Task: find the pressure at which the volume per atom of CaZrO3 (cubic perovskite) reaches 13.76 Å³, within 0.02 Å³. Calculations with PBEsol in the unnamed plane-wave code answer this. The answer must come from runs at 0, 1.5, 3 and 6 GPa, since these are the only settings that can be computed.

The first run, at 6 GPa, gives 13.31 Å³.

The value is too low. Since pressure lowers the volume per atom, the next run uses 1.5 GPa, which gives 13.64 Å³.

A straight-line estimate gives about −0.1 GPa. The nearest setting, 0 GPa, yields 13.76 Å³.

The target is met within the tolerance, which ends the search.